For CsPbI3 (Pnma), the share of Pb replaced by Sn is varied until the mean nearest-neighbour distance equals 3.3359 Å within 0.0030 Å. Each run uses PBE in GPAW. Only the settings 0, 25, 50, 75 and 100 % are accessible to the calculations.

The search starts at 25 %, which gives 3.3518 Å.

Above target. To find the direction, the next run is made at 0 %, which gives 3.3655 Å.

A straight line through the two latest results gives about 54 %. The nearest setting that can be used is 50 %. It gives 3.3379 Å.

The result matches 3.3359 Å within the tolerance. The search ends here.